The aim is to identify, among 10 crystals that contain scandium, a crystal whose density of states near the Fermi level is 1.1 states/eV per atom within 0.1 states/eV per atom. Candidates are calculated sequentially with r2SCAN, using GPAW.

Values of mean nearest-neighbour distance for the candidates, as obtained in earlier calculations, are collected below.

```
candidate              mean nearest-neighbour distance (Å)
ScCuSn (half-Heusler)                               2.6851
Sc2ZnIr (Heusler)                                   2.8258
ScTaZnPt (P4mm)                                     2.7891
ScAg2Au (Heusler)                                   2.8671
ScZn2Au (Heusler)                                   2.7589
YScAl2As4 (I4/mmm)                                  2.7324
LiSc2Rh (Heusler)                                   2.8391
ScTlGe (half-Heusler)                               2.9084
ScAg (CsCl type)                                    2.9592
MgSc (CsCl type)                                    3.1186
```

Earlier results for crystals that contain scandium show that those with a larger mean nearest-neighbour distance mostly have a higher density of states near the Fermi level. This guides the choice of candidates. YScAl2As4 is calculated first. Its density of states near the Fermi level is 0.2 states/eV per atom. With the value too low, the next choice is MgSc, whose mean nearest-neighbour distance of 3.1186 Å is larger. The calculation gives 1.1 states/eV per atom. This lies within the tolerance, which identifies this crystal as the one sought.